# Si2GeSnO8 (Pm): matching a target minimum direct gap through the biaxial strain in the (001) plane

In this example we wanted to know at which biaxial strain in the (001) plane the minimum direct gap of Si2GeSnO8 (Pm) reached 3.17 eV, within 0.03 eV. We answered this with r2SCAN calculations in VASP. We did not relax the structures in this step. They had already been relaxed with PBEsol. We restricted ourselves to -2, -1, 0, +1 and +2 %, because no calculations could be carried out at any other setting.

We started at 0 % and got 3.03 eV.

That was too low. To learn which way the value changed, we ran a second calculation at −1 %, which gave 3.17 eV. That result fell within the tolerance of the target, and we ended the search after two runs.